### Finding a target mean nearest-neighbour distance among crystals of space group Pm

The task: among 9 crystals of space group Pm, find one with a mean nearest-neighbour distance of 2.1752 Å, within 0.0100 Å. Each candidate is calculated in turn with PBE in VASP. Known beforehand is the mean atomic mass of each candidate:

```json
[
  {"candidate": "IrRu3Si4", "mean atomic mass (u)": 76},
  {"candidate": "Al2Ga2P3N", "mean atomic mass (u)": 38},
  {"candidate": "Ni2Pt2SiGe3", "mean atomic mass (u)": 94},
  {"candidate": "NiPt3Si3Ge", "mean atomic mass (u)": 100},
  {"candidate": "HfTiSi2O8", "mean atomic mass (u)": 34},
  {"candidate": "Co3Ni4PtSi4", "mean atomic mass (u)": 60},
  {"candidate": "CrMo3CN3", "mean atomic mass (u)": 49},
  {"candidate": "Pd3PtGe4", "mean atomic mass (u)": 101},
  {"candidate": "CoNi3Pt4Si8", "mean atomic mass (u)": 78}
]
```

For crystals of space group Pm, earlier results help. When the mean atomic mass is higher, the mean nearest-neighbour distance is mostly larger as well. The choice follows this trend. The search begins with Co3Ni4PtSi4. It gives 2.3190 Å. Too high. We move to a lower mean atomic mass and pick Al2Ga2P3N (38 u). The result is 2.1694 Å. The search ends with Al2Ga2P3N. Its value of 2.1694 Å lies within the tolerance. Total: two runs.